Among 8 crystals of space group Cm, we looked for one with a band gap of 0.840 eV, allowing 0.030 eV, and evaluated the candidates one by one with rev-vdW-DF2 in Quantum ESPRESSO. Earlier calculations provide the mean nearest-neighbour distance for the candidates, as summarised in the table.

| candidate | mean nearest-neighbour distance (Å) |
|---|---|
| Ge2Sb4Te5Se3 | 2.888 |
| Ge8Se7S | 2.556 |
| SiTe3S | 2.609 |
| Mo4Te5Se2S | 2.595 |
| GaBi2SbTe6 | 2.961 |
| WMoTe2S2 | 2.515 |
| HfWSe4 | 2.583 |
| CdPbS2 | 2.686 |

For crystals of space group Cm, earlier results show a smaller band gap mostly where the mean nearest-neighbour distance is larger, so this trend guides the search. A first calculation for SiTe3S yields a band gap of 0.000 eV. The value is below the target, and the next candidate therefore has a smaller mean nearest-neighbour distance. For Ge8Se7S, with 2.556 Å, the result is 0.741 eV. A linear estimate from the last two results points to a mean nearest-neighbour distance of about 2.549 Å. Among those left, WMoTe2S2 (2.515 Å) is closest, with a result of 0.836 eV. The result falls within the tolerance, so this is the crystal the search was looking for.